Looking for the biaxial strain in the (001) plane that gives Hf3Ta2NbC6 (C2/m) an in-plane stress of -12.464 GPa (within 1.000 GPa). Using PBE in VASP 6.6.1. Settings are limited to -2, -1, +1 and +2 %. Other values cannot be run.

Started at -1 %. Result: -5.940 GPa. -2 % is next, because more stretching needs more tensile stress and the value so far is too high. It gives -12.325 GPa. This is within the tolerance of the target. The search ends.